Which of 10 crystals that contain selenium has a longitudinal speed of sound of 5.592 km/s, within 0.090 km/s? Candidates are calculated one at a time with PET-OMAD-S in UPET 0.3.1.

The mean atomic mass of each candidate is already known and is listed below.

| candidate | structure | mean atomic mass (u) |
|---|---|---|
| CdCu2SnTeSe3 | Aem2 | 90.34 |
| Mg2Zn2CdSe5 | I-4m2 | 68.66 |
| MgTiSe3 | R-3 | 61.82 |
| Mg8TeSe4S3 | R-3m | 45.88 |
| PdPtSe4 | Pca2_1 | 102.90 |
| Li2AlInSe4 | I-4 | 58.95 |
| Zr8Te3SeN8 | Imm2 | 65.18 |
| Pd2TeSe2S | P2_1 | 88.41 |
| SnPb2SeS2 | I4/mmm | 112.70 |
| Zn3HgSe4 | P3m1 | 89.08 |

Among crystals that contain selenium, a higher mean atomic mass has mostly gone together with a lower longitudinal speed of sound in earlier results, and the choice was made accordingly.

The search begins with CdCu2SnTeSe3, which gives 3.692 km/s.

The result is too low, so a crystal with a lower mean atomic mass is chosen next: Li2AlInSe4, with 58.95 u. It gives 3.708 km/s.

The value is under the target. Next is Mg8TeSe4S3, whose mean atomic mass is lower, at 45.88 u. The result is 5.598 km/s.

The result matches the target of 5.592 km/s, so this is the crystal sought. The search took three runs.